Setting the biaxial strain in the (001) plane for a target lattice thermal conductivity at 300 K in GaP (zinc blende)

For GaP (zinc blende), the goal is a lattice thermal conductivity at 300 K of 81.84 W/(m K), with a tolerance of 1.00 W/(m K). The setting to vary is the biaxial strain in the (001) plane, and each run is a PET-OMat-S calculation in UPET 0.3.1. The available runs cover -1, 0, +1 and +2 % and nothing in between.

Starting from 0 %, the calculation gives 96.72 W/(m K).
The value is above the target. One point gives no direction, so we try -1 % next and get 106.36 W/(m K).
A linear estimate based on the last two runs lands at about +1.5 %, so the next run uses +2 %, the nearest available setting. It gives 81.46 W/(m K).
This lies close enough to the target to end the search.

The following table collects each run described so far, from first to last.

| strain (%) | lattice thermal conductivity at 300 K (W/(m K)) |
|---|---|
| 0 | 96.72 |
| -1 | 106.36 |
| 2 | 81.46 |